### Films with (100) faces: screening by net spin moment per atom

Candidates are 10 films with (100) faces. Want net spin moment per atom at 0.6 μB, within 0.1 μB. r2SCAN in VASP, one at a time. Before these runs, all structures were relaxed with PBEsol.

Below is the density of states near the Fermi level for every candidate, taken from earlier calculations.

```
candidate      crystal structure                    film  DOS within 0.2 eV of the Fermi level (states/eV per atom)
CoRuSi2(100)                P2_1                   9.1 Å                                                        0.4
CoRuSiGe(100)               P2_1                   9.2 Å                                                        0.5
CoCu2(100)                I4/mmm                   4.9 Å                                                        0.7
CaCo2P2(100)              I4/mmm                   5.7 Å                                                        0.5
MnAlGe(100)               P4/nmm                   7.7 Å                                                        0.4
Fe2Ni5(100)                 C2/m                  15.0 Å                                                        0.9
Ni2Pd(100)                  Immm                   6.5 Å                                                        1.1
Ti2Co(100)                I4/mmm                  11.8 Å                                                        0.8
Co2Ru(100)                     –  9 Å, Co at the surface                                                        1.2
FeNi4Pd2(100)               C2/m                   4.2 Å                                                        0.9
```

Earlier results on films with (100) faces: density of states near the Fermi level and net spin moment per atom mostly rise together. A higher density of states near the Fermi level usually means a larger net spin moment per atom. This guides which candidate to try.

Fe2Ni5(100) first. Result: 1.3 μB. The value is too high. With a lower density of states near the Fermi level of 0.5 states/eV per atom, CaCo2P2(100) is next and gives 0.0 μB. From the last two results, a straight line points to a density of states near the Fermi level of about 0.7 states/eV per atom. Ran CoCu2(100) (0.7 states/eV per atom): 0.6 μB. CoCu2(100): 0.6 μB. On target. Finished.